## Matching a required transverse speed of sound within a set of crystals that contain silicon

For 10 crystals that contain silicon, the transverse speed of sound is calculated with SevenNet-0 in SevenNet 0.13.0, candidate by candidate, until one reaches 2.2 km/s within 0.1 km/s.

Earlier calculations provide the mean nearest-neighbour distance for the candidates as follows.

```
candidate            mean nearest-neighbour distance (Å)
SiSbAsO7 (P6_3)                                   1.7616
Co3W3Si2Ge (P-6)                                  2.3894
NbNiSi (P4_222)                                   2.4336
Ba3Cu3SiGe2 (R32)                                 2.7998
Hf3Pd2Si3 (Cmcm)                                  2.5257
Ti2TaPd3Si3 (Amm2)                                2.5293
Mg2Zn2SiSnO8 (C2/m)                               1.9244
Si7SnC8 (P3m1)                                    1.9113
Zn2SiSnO6 (R3)                                    1.8876
CaCuSi (P-62m)                                    2.7121
```

Earlier results for crystals that contain silicon show that those with a larger mean nearest-neighbour distance mostly have a lower transverse speed of sound. The search uses this to choose the next candidate.

The search starts with NbNiSi, which gives 2.0 km/s.

Too low. The next candidate, Co3W3Si2Ge, has a smaller mean nearest-neighbour distance of 2.3894 Å and gives 2.2 km/s.

This crystal is the one that was looked for, and the search ends after two runs.